## Screening of crystals of space group P-6m2 by density of states near the Fermi level

Which of 8 crystals of space group P-6m2 has a density of states near the Fermi level of 0.153 states/eV per atom, within 0.020 states/eV per atom? The density of states near the Fermi level is calculated for one candidate at a time, with r2SCAN in Quantum ESPRESSO. Relaxation of the crystal structures had been carried out with PBE in advance. The mean atomic mass of each candidate is already known and is listed below.

\begin{tabular}{lr}
\hline
candidate & mean atomic mass (u) \\
\hline
HfWN2 & 97.6 \\
Co6WMo & 79.2 \\
Mn6PdIr & 78.5 \\
TaZnN2 & 68.6 \\
LaZnAg & 104.1 \\
TaMnN2 & 66.0 \\
HfMoN2 & 75.6 \\
BeSiN2 & 16.3 \\
\hline
\end{tabular}

Earlier results for crystals of space group P-6m2 show that those with a higher mean atomic mass mostly have a higher density of states near the Fermi level. This was used to guide the choice of candidates.

1. The calculation for the first candidate, Mn6PdIr, yields 0.751 states/eV per atom.
2. A crystal with a lower mean atomic mass is required, as the last value is too high. BeSiN2, whose mean atomic mass is 16.3 u, yields 0.074 states/eV per atom.
3. Since the value is too low, a candidate with a higher mean atomic mass is chosen. TaMnN2 (66.0 u) gives 0.247 states/eV per atom.

For the mean atomic mass, the data obtained so far and the rule guiding the search place the wanted crystal between 16.3 u and 66.0 u. No untried candidate is found in this range, and the search is therefore closed without a match. Across three runs, the result nearest to 0.153 states/eV per atom was recorded for BeSiN2, at 0.074 states/eV per atom.